Among 12 crystals that contain oxygen, we look for one whose band gap equals 2.42 eV within 0.20 eV. VASP 6.6.1 calculates the band gap at the DD-PBE0 level for one candidate at a time. The crystal structures come from an earlier relaxation with PBEsol. We have the mean atomic mass for all candidates in advance, as listed here.

| candidate | structure | mean atomic mass (u) |
|---|---|---|
| MgVO3 | Cmcm | 25 |
| KNbO3 | R3m | 36 |
| Ca2NiPtO6 | P-3m1 | 43 |
| TiSi3O8 | Cmmm | 22 |
| Ba2TiSnO6 | Fm-3m | 54 |
| KTlO | C2/m | 86 |
| Si3SnO8 | Cmmm | 28 |
| Ba2NiPtO6 | P3m1 | 62 |
| NiO | R-3m | 37 |
| SiO2 | P3_221 | 20 |
| ZnSiO3 | R-3 | 28 |
| SiO2 | fluorite | 20 |

For crystals that contain oxygen, earlier results link a higher mean atomic mass to a smaller band gap in most cases, and the search follows this trend.

Starting with ZnSiO3, we obtain 6.79 eV. To bring the value down, we pick a crystal with a higher mean atomic mass, Ba2NiPtO6 at 62 u. It gives 2.40 eV. That value meets the target, which identifies this crystal and ends the search.